# Control of the uniaxial stress of TaAg3 (Cu3Au type) by the strain along [111] under uniaxial stress

Using PET-OMat-S in UPET 0.3.1, we determine the strain along [111] under uniaxial stress at which TaAg3 (Cu3Au type) attains a uniaxial stress of -1.385 GPa, to within 0.300 GPa. We compute this quantity only at -3, -1.5, +1.5 and +3 %.

We start at +1.5 % and obtain 1.485 GPa. With the current value too high, we turn to -3 %, because more stretching needs more tensile stress. This run yields -2.599 GPa. A straight line through the last two runs reaches the target at about -1.7 %. The nearest available setting, -1.5 %, gives -1.449 GPa. The run at -1.5 % gives -1.449 GPa and meets the target of -1.385 GPa, after three runs in total.